Matching a target elastic constant C12 within crystals of space group R-3m

Question: which of 13 crystals of space group R-3m reaches an elastic constant C12 of 27 GPa, within 3 GPa? I compute candidates one by one using PBEsol in Quantum ESPRESSO 7.5. I start from the mean nearest-neighbour distances of the candidates, which earlier calculations provide:

```json
[
  {"candidate": "RbYS2", "mean nearest-neighbour distance (Å)": 2.877},
  {"candidate": "MgGeO2", "mean nearest-neighbour distance (Å)": 2.192},
  {"candidate": "KInS2", "mean nearest-neighbour distance (Å)": 2.772},
  {"candidate": "YOF", "mean nearest-neighbour distance (Å)": 2.304},
  {"candidate": "YSc2InN4", "mean nearest-neighbour distance (Å)": 2.281},
  {"candidate": "GaCuO2", "mean nearest-neighbour distance (Å)": 1.880},
  {"candidate": "ScInCu2O4", "mean nearest-neighbour distance (Å)": 1.896},
  {"candidate": "Zr2CO", "mean nearest-neighbour distance (Å)": 2.284},
  {"candidate": "LiInS2", "mean nearest-neighbour distance (Å)": 2.627},
  {"candidate": "KYO2", "mean nearest-neighbour distance (Å)": 2.409},
  {"candidate": "KLaTe2", "mean nearest-neighbour distance (Å)": 3.282},
  {"candidate": "ScInS2", "mean nearest-neighbour distance (Å)": 2.696},
  {"candidate": "KRhO2", "mean nearest-neighbour distance (Å)": 2.206}
]
```

I rely on a trend from earlier results for crystals of space group R-3m: those whose mean nearest-neighbour distance is larger mostly have an elastic constant C12 that is lower. The search begins with Zr2CO, with an elastic constant C12 of 134 GPa. That is too high, so I turn to a crystal with a larger mean nearest-neighbour distance: KLaTe2, at 3.282 Å. It gives 15 GPa. Too low. I pick RbYS2, with a smaller mean nearest-neighbour distance of 2.877 Å, and get 25 GPa. This crystal fits the requirement. Search complete.